# Biaxial strain in the (0001) plane and the minimum direct gap of MgS (P3m1)

The aim is to find the biaxial strain in the (0001) plane at which the minimum direct gap of MgS (P3m1) reaches 3.985 eV, within 0.020 eV. Calculations with r2SCAN in the unnamed plane-wave code are used to answer this. Calculations are available only at -1, 0, +1 and +2 %, so the question can be answered only for these settings.

A first calculation is made at +2 % and gives 3.854 eV.

Because the opening run at the extreme end of the range already produced a value below the target, the search could move in one direction only. At +1 % the result was 3.995 eV.

In total two runs were needed, as this result falls within the tolerance.